## Finding the biaxial strain in the (0001) plane that gives GaAlAs2 (P3m1) a target in-plane stress

We search for the biaxial strain in the (0001) plane that brings the in-plane stress of GaAlAs2 (P3m1) to −1.2 GPa within 0.2 GPa, using PBEsol in GPAW 26.7.0. Runs are available at -1.5, -0.75, +0.75 and +1.5 % and at no other setting.

The first run, at +0.75 %, gives 1.2 GPa.

With the value too high, the study turns to the side that the physics favours, because more stretching needs more tensile stress. It runs −0.75 % and obtains −1.3 GPa. With this the search reaches −1.2 GPa within the tolerance and stops.